## The electron affinity across films that contain oxygen and the choice of a candidate

In this protocol the electron affinity of 9 films that contain oxygen is calculated one crystal after the other with r2SCAN+D3(BJ) in VASP until one of them reaches 5.8 eV within 0.1 eV. The crystal structures were taken from an earlier relaxation with PBE.

Values of the band gap from earlier calculations are available for all candidates and are listed below.

| candidate | crystal structure | film | band gap (eV) |
|---|---|---|---|
| GeO2(0001) | – | 10 Å, O at the surface | 3.846 |
| ZnO(110) | rock salt | 10.7 Å | 0.277 |
| SiO2(100) | rutile | 8.5 Å | 5.344 |
| Ge5Se4O6(0001) | – | 10 Å, Se at the surface | 0.172 |
| CdSO4(100) | Pmn2_1 | 13.2 Å | 3.393 |
| CdSnO3(001) | Pnma | 8.3 Å | 1.084 |
| MgO(11-20) | P6_3/mmc | 8.8 Å | 3.596 |
| SnSiO4(100) | I-4 | 8.0 Å | 3.590 |
| Lu2O3(0001) | P-3m1 | 17.3 Å | 4.571 |

Earlier results for films that contain oxygen show that those with a larger band gap mostly have a smaller electron affinity, and this guides the choice of the next candidate.

1. As the first candidate we take CdSO4(100). Its electron affinity comes out at 4.6 eV.
2. Because the last result is too low, we move to CdSnO3(001), whose band gap of 1.084 eV is smaller. The calculation yields 5.8 eV.

With this value inside the tolerance, the crystal sought has been found, and the search ends after two runs.